**On the biaxial strain in the (0001) plane at which YSi2 (P6/mmm) attains a prescribed density**

The question is at which biaxial strain in the (0001) plane the density of YSi2 (P6/mmm) reaches 4.389 g/cm³, to within 0.008 g/cm³. Calculations with CP2K at the LDA level are used to answer it. Calculations are, however, available only at 0, +1, +2 and +3 %, so the answer must be drawn from these settings alone.

The first run, at +3 %, gives 4.288 g/cm³. It is known that stretching a crystal usually lowers its density. As the result obtained so far is too low, the search moves accordingly to +1 %, where the value is 4.394 g/cm³. The result lies within the tolerance, so no further runs are needed.